Here we look for the pressure at which the lattice parameter c of Fe2PBr (R-3m) equals 16.655 Å, within 0.030 Å, based on PBEsol calculations in VASP 6.6.1. Runs are available only at the following settings: 0, 3, 6 and 9 GPa.

At 0 GPa, the starting point, the result is 17.181 Å.

Going to 6 GPa is the natural next step, because the value is too high and pressure usually shortens the lattice parameters. The run at 6 GPa gives 16.802 Å.

A straight line through the last two runs reaches the target at about 8.3 GPa. The nearest available setting is 9 GPa, which gives 16.644 Å.

This result is close enough to the target of 16.655 Å, and the search stops after three runs.

Each run described above appears in the table below, in the order in which it was carried out.

| pressure (GPa) | c (Å) |
|---|---|
| 0 | 17.181 |
| 6 | 16.802 |
| 9 | 16.644 |